**Which of the crystals that contain lanthanum meets a target volume per atom**

Target: a volume per atom of 18.474 Å³, within 0.700 Å³. Candidates: 11 crystals that contain lanthanum. Method: rev-vdW-DF2 in CP2K, one candidate per run. Known mean atomic masses of the candidates:

```
candidate             mean atomic mass (u)
LaSn2Pb (P4/mmm)                    145.88
LaTaP2I2 (R-3m)                     105.93
La2Ti2O7 (Cmc2_1)                    44.14
LaAlGe (I4_1md)                      79.51
LaYRh6Sn4 (P6/mmm)                  110.01
LaPb3Te4 (Pm-3m)                    158.86
LaSnPb2 (P4/mmm)                    168.00
LaZrNO2 (I2_12_12_1)                 55.23
LaYGa4Rh6 (P6/mmm)                   93.68
LaGa2 (P6/mmm)                       92.79
LaAg2 (P6/mmm)                      118.22
```

Within crystals that contain lanthanum, earlier results indicate that the volume per atom is mostly larger where the mean atomic mass is higher. This guides which candidate comes next. For LaPb3Te4, the first candidate, the volume per atom comes out as 35.830 Å³. Too high, so the search moves to a lower mean atomic mass and takes LaZrNO2 (55.23 u), which yields 14.241 Å³. Drawing a straight line through the two latest points gives a mean atomic mass near 75.55 u, so LaAlGe (79.51 u) is next. It gives 23.786 Å³. The search ends without a match. The results so far and the rule that guided the search indicate that the wanted crystal should have a mean atomic mass between 55.23 u and 79.51 u, but no untried candidate falls in that range. The closest result was that of LaZrNO2, at 14.241 Å³.